**Finding the share of Ga replaced by In that gives AlGa3As2P2 (Pm) a chosen volume per atom**

We want the share of Ga replaced by In that brings the volume per atom of AlGa3As2P2 (Pm) to 23.0 Å³, to within 0.3 Å³. Calculations with PBE in Quantum ESPRESSO 7.5 are used to find it. Runs are limited to 0, 33.3, 66.7 and 100 %, and no other setting can be chosen.

The search begins with a run at 100 %, which gives 26.3 Å³. The first run used the setting at one end of the available range, and its result was too high. That leaves only the settings on one side, so the workflow moves on to 33.3 %, which gives 23.5 Å³.

The result moved toward the target without reaching it, so the next run goes further, to 0 %, and gives 22.2 Å³. The target of 23.0 Å³ lies between the results for 0 % and 33.3 %, which are neighbouring settings, but neither result is within the tolerance. The closer of the two is 33.3 %, with 23.5 Å³. A straight line between the two results reaches the target at about 20 %.